A search among crystals that contain oxygen for a chosen density

Among 13 crystals that contain oxygen, a crystal with a density of 4.87 g/cm³, within 0.20 g/cm³, was sought. Candidates were calculated one after another with vdW-DF-cx in SIESTA 5.4.2. For all candidates, the mean atomic mass had already been established. It is listed below.

```
candidate,structure,mean atomic mass (u)
LiVO3,R-3,21
KNO3,R3m,20
MgSnO2,P2_1/m,44
TaPb2SbO6,Pmm2,81
Sr3SeO2,I4/mmm,62
BaSrTi2O6,Pm,42
MgZn2CdO4,Amm2,41
GaInO2,Cmmm,54
Ti2SnPb3O9,P-3m1,65
BaTiO3,R3m,47
HfSnO4,I4_1/a,60
SrTiO3,R-3,37
La2AlInO6,R-3,52
```

Among crystals that contain oxygen, earlier results had shown that a higher mean atomic mass was mostly accompanied by a higher density. I used this to choose the next candidate.

The calculation for LiVO3, the first candidate, gave 3.60 g/cm³. As the result lay below the target, SrTiO3 was taken next for its higher mean atomic mass of 37 u, and it gave 4.62 g/cm³. A straight line through the last two results gave about 41 u for the mean atomic mass at the target. The candidate left closest to this was MgZn2CdO4, at 41 u, and it gave 5.01 g/cm³. This crystal met the target within the tolerance, which concluded the search after three runs.